At which biaxial strain in the (010) plane does the maximum zone-centre phonon frequency without LO shift of Li3PO4 (Pnma) reach 1114 cm⁻¹, to within 1 cm⁻¹? Calculations with PBEsol in the unnamed code can answer that. Not every setting is open to calculation. Runs can be carried out at 0, +1, +2 and +3 % only.

Starting at 0 %, the calculation gives 1123 cm⁻¹.

With the first run at a limit of the range and its value too high, the remaining candidates all lie on one side. Trying +2 % next gives 1114 cm⁻¹. Close enough: the search is complete.